### Determination of the shear strain between [001] and [110] yielding a specified band gap for GaAs (zinc blende)

For GaAs (zinc blende), the shear strain between [001] and [110] that brings the band gap to 0.281 eV within 0.010 eV was sought through calculations with AM05 in SIESTA 5.4.2. Results can be obtained at 0, +2.25, +4.5 and +6.75 %, and at no other settings.

The calculation at 0 %, the first of the series, gave 0.365 eV.
With the first run placed at the end of the range and its value found to be too high, the settings on one side were excluded. The calculation at +2.25 % followed and gave 0.281 eV.
The target of 0.281 eV was thus met within the tolerance, and no further runs were made.